At which share of Si replaced by Ge does the formation energy of SiO2 (P6_3/mmc) reach -2.15 eV/atom, within 0.06 eV/atom? To answer this, calculations with PBE in GPAW 26.7.0 are run at several settings. The settings available for the runs are limited to 0, 25, 50, 75 and 100 %.

We begin at 25 %, where the calculation yields -2.35 eV/atom. The value so far lies below the target. Since one run cannot show the direction to go, we try 50 % next and obtain -2.04 eV/atom. Between the neighbouring settings 25 % and 50 % the result passes the target of -2.15 eV/atom, but neither of them lands within the tolerance. The search therefore stops here, with 50 % as the closest setting at -2.04 eV/atom. Drawing a straight line between the two results, one would expect to hit the target at about 41 %.